Calculations with PBEsol in the unnamed plane-wave code serve to establish the biaxial strain in the (111) plane at which Ti (fcc) attains a volume per atom of 16.78 Å³, within 0.03 Å³. The available runs are restricted to the settings -0.8, 0, +0.8 and +1.6 %.

The initial run is made at 0 % and gives 16.69 Å³. It is known that stretching a crystal usually gives it more volume. With the present value too low, the appropriate next setting is +1.6 %, and it gives 17.02 Å³. Drawing a straight line through the two most recent results gives about +0.44 % for the target. The run at +0.8 %, the nearest available setting, gives 16.85 Å³. Neither 0 % nor +0.8 %, which are neighbours among the available settings, gives a result within the tolerance, although the target of 16.78 Å³ lies between them. The nearest is +0.8 % with 16.85 Å³. Interpolating linearly, the target would be reached at about +0.45 %.